### Setting the volume per atom of Si4Sn3C (Pm) through the pressure

The volume per atom of Si4Sn3C (Pm) is to be brought to 21.61 Å³, within 0.03 Å³. The required pressure is found by runs with PBEsol, done in VASP. Only the settings 0, 0.5, 1 and 2 GPa are available for runs.

A first run at 0.5 GPa gives 21.47 Å³. The present value is too low. The side to search is set by a known relation: pressure lowers the volume per atom. Accordingly 0 GPa is used. It yields 21.61 Å³. The target of 21.61 Å³ is therefore reached within the tolerance. The search stops here.